This section looks for the strain along [0001] under uniaxial stress at which the uniaxial stress of GeSn2Pb5 (P3m1) comes to 0.35 GPa (to within 0.07 GPa). The calculations use PET-OMat-S in UPET. Runs are possible at -1.5, -0.75, +0.75 and +1.5 % and at no other settings.

At -0.75 %, the starting point, the result is -0.35 GPa.

So far the result is too low. Given that more stretching needs more tensile stress, the setting on the side indicated is +0.75 %, and it yields 0.33 GPa. The value lies inside the tolerance, so the search finishes with two runs.